### Finding the pressure that gives Ti2SiGe (Pmmm) a target volume per atom

Search for Ti2SiGe (Pmmm): at what pressure is the volume per atom equal to 14.154 Å³, within 0.090 Å³? Each run is an r2SCAN calculation in the unnamed plane-wave code. Runs are available only at 0, 5, 10 and 20 GPa.

First run: 0 GPa, giving 15.207 Å³. So far the value is too high. The search moves to 5 GPa because pressure lowers the volume per atom. Result: 14.644 Å³. A straight line through the two latest runs meets the target at about 9.4 GPa. At 10 GPa, the nearest setting, the run gives 14.178 Å³. This meets the target of 14.154 Å³. No further runs.